## Search over biaxial strain in its plane for a target ionisation energy in Mg2SnBr6 (single layer)

At which biaxial strain in its plane does the ionisation energy of Mg2SnBr6 (single layer) come to 6.33 eV, to within 0.01 eV? Calculations with r2SCAN+rVV10 in VASP are used to answer this. The calculations start from structures that had already been relaxed at the PBEsol level. Calculations are available only at the following settings: -1.6, -0.8, 0, +0.8 and +1.6 %.

The search begins at -0.8 %, where the result is 6.38 eV. As the result exceeds the target and the direction of change is not yet known, a further run follows at +0.8 %, giving 6.49 eV. The straight line defined by the last two runs meets the target at approximately -1.53 %. The next run is therefore made at -1.6 %, the nearest available setting, giving 6.33 eV. The result is within the tolerance, so no further run is needed. In total, three runs were made.